One candidate at a time, r2SCAN+SOC calculations in the unnamed code are used to find which of 10 crystals that contain thorium reaches a Fermi velocity of 3.34 ×10⁵ m/s, to within 0.10 ×10⁵ m/s.

Values of mean nearest-neighbour distance for the candidates are known from earlier calculations and are given in the following table.

| candidate | mean nearest-neighbour distance (Å) |
|---|---|
| ThSi2 (P6/mmm) | 2.64 |
| ThPt3 (Cu3Au type) | 2.98 |
| ThRh3 (Cu3Au type) | 2.90 |
| ThAu2 (P6/mmm) | 2.91 |
| ThSi2 (I4/mmm) | 2.75 |
| ThSi (NiAs type) | 3.05 |
| ThIr (Cmcm) | 2.91 |
| ThAl (Cmcm) | 2.91 |
| ThLa (CsCl type) | 3.55 |
| ThSi (P6_3/mmc) | 2.93 |

Earlier results for crystals that contain thorium show that those with a larger mean nearest-neighbour distance mostly have a lower Fermi velocity. This trend, which holds for crystals that contain thorium, was used to guide the choice.

1. ThSi2 (P6/mmm) is calculated first: 6.50 ×10⁵ m/s.
2. The value exceeds the target. A larger mean nearest-neighbour distance is chosen, that of ThSi (NiAs type) (3.05 Å), giving 3.69 ×10⁵ m/s.
3. Since the result is too high, ThLa follows, its mean nearest-neighbour distance being larger at 3.55 Å. It gives 3.29 ×10⁵ m/s.

This matches the target within the tolerance, and the search ends with this crystal.